At which strain along [100] under uniaxial stress does the band gap of AlInSbP (Pmm2) reach 0.421 eV, within 0.007 eV? Calculations with PBE in FLEUR answer this. All structures were first relaxed with PBEsol. The calculations here used those structures. Only the settings 0, +0.75, +1.5 and +2.25 % are available for runs.

First, a run at 0 %. It gives 0.318 eV. The search started from an extreme setting. That run gave a value that was too low. All remaining settings therefore lie on one side. The next choice was +0.75 %, which gave 0.371 eV. The last two runs suggest, on a straight line, about +1.46 %. So the next run is at +1.5 %, the nearest setting. It gives 0.419 eV. The value falls within the tolerance. The search took three runs in all.